Adjusting pressure to set the lattice parameter a of Nb3V2N5 (R-3m)

Calculations with PBEsol in VASP were used to find the pressure that brings the lattice parameter a of Nb3V2N5 (R-3m) to 3.0166 Å within 0.0010 Å. The computed settings are restricted to 0, 2, 4 and 6 GPa.

A first run was made at 0 GPa. It gives 3.0194 Å. Because pressure usually shortens the lattice parameters and the present value is too high, setting 4 GPa was taken next. It gave 3.0074 Å. Since the results at 0 GPa and 4 GPa bracket the target, 2 GPa was chosen next. It gives 3.0133 Å. The target of 3.0166 Å lies between the results for the neighbouring settings 0 GPa and 2 GPa, but neither is within the tolerance. The closest is 0 GPa, with 3.0194 Å. Linear interpolation between the two results reaches the target at about 0.9 GPa.

The runs are collected below in the order in which they were made.

```
pressure (GPa)   a (Å)
0               3.0194
4               3.0074
2               3.0133
```